The strain along [001] under uniaxial stress required for a target volume per atom in CdO (rock salt)

A series of LDA calculations with Quantum ESPRESSO was used to identify the strain along [001] under uniaxial stress at which the volume per atom of CdO (rock salt) comes to 12.586 Å³, within 0.005 Å³. Calculations are available only at the following settings: 0, +0.75, +1.5 and +2.25 %.

An initial calculation at +1.5 % yields 12.620 Å³. Because stretching a crystal usually gives it more volume, a value that is too high indicates on which side the target lies. The next run was therefore made at 0 % and yielded 12.556 Å³.

A linear estimate from the last two results places the target near +0.70 %. At the closest available setting, +0.75 %, we obtain 12.586 Å³. The tolerance is thus satisfied, and the search terminates after three runs.

For reference, all calculations are collected below in the sequence in which they were carried out.

| strain (%) | volume per atom (Å³) |
|---|---|
| 1.5 | 12.620 |
| 0 | 12.556 |
| 0.75 | 12.586 |